Which pressure gives ScTa2AlO8 (P2) a volume per atom of 10.756 Å³, to within 0.040 Å³? We find out by calculating with PBEsol in VASP 6.6.1. The runs are limited to 0, 4, 8 and 12 GPa, and nothing in between.

We begin with 12 GPa, which gives 10.250 Å³. Right now we are too low. Here the physics helps: pressure lowers the volume per atom. That points us to 8 GPa, which gives 10.434 Å³. Fitting a straight line to the last two results, we land at roughly 1.0 GPa. The closest setting is 0 GPa, and there we get 10.830 Å³. The target falls between what we get at 0 GPa and at 8 GPa. We try 4 GPa, in between, and it gives 10.625 Å³. The target of 10.756 Å³ falls between the results for 0 GPa and 4 GPa, two neighbouring settings, but neither result lands within the tolerance. The closer one is 0 GPa, at 10.830 Å³. If we draw a straight line between the two results, it reaches 10.756 Å³ at about 1.4 GPa.